At which pressure does the lattice parameter c of ZrNbPb2O6 (P4/mmm) come to 8.12 Å, within 0.01 Å? Calculations with PBEsol in Quantum ESPRESSO are used to answer this. Results can be obtained for 0, 5, 10 and 20 GPa, and for no setting in between or beyond.

The first run, at 20 GPa, gives 7.94 Å. The next run uses 10 GPa and gives 8.05 Å. It was chosen because the value so far is too low and pressure usually shortens the lattice parameters. From a straight line through the two latest points, the target lies at about 3.6 GPa. At 5 GPa, the nearest setting, the result is 8.12 Å. The value falls inside the tolerance, which ends the search.

The table lists the runs above in the sequence in which they were made.

| pressure (GPa) | c (Å) |
|---|---|
| 20 | 7.94 |
| 10 | 8.05 |
| 5 | 8.12 |